### Tuning the lattice parameter a of Si7GeC6 (Cm) by pressure

We search for the pressure that brings the lattice parameter a of Si7GeC6 (Cm) to 11.01 Å ± 0.01 Å, using PBEsol in GPAW. Calculations are available only at 0, 2, 4 and 8 GPa.

The first run, at 0 GPa, gives 11.04 Å. The value so far is too high. Since pressure usually shortens the lattice parameters, the next run uses 2 GPa, which gives 11.01 Å. This is within the tolerance, so the search ends after two runs.